**Finding the biaxial strain in the (110) plane that gives GaInCdSe4 (I-4) the wanted minimum direct gap**

Goal: the biaxial strain in the (110) plane that brings the minimum direct gap of GaInCdSe4 (I-4) to 1.869 eV, within 0.010 eV. Each run is a calculation with HSE06@PBE in GPAW 26.7.0. All structures had first been relaxed using r2SCAN. The calculations can be set up at -4.5, -3, -1.5 and 0 %, and at no other settings.

At 0 % the result is 1.942 eV. The starting point was the extreme setting, and the value it produced was too high. Because no setting lies further out, the remaining candidates are all on one side. Running -3 % gives 1.827 eV. From the last two runs, a linear estimate gives -1.9 %. The closest setting available is -1.5 %, and it gives 1.899 eV. The available settings do not allow a result within the tolerance of the target. The two neighbours -3 % and -1.5 % bracket the target of 1.869 eV, but both miss it. The better of them is -1.5 %, with 1.899 eV. Drawing a straight line between their results, the target is reached at about -2.1 %.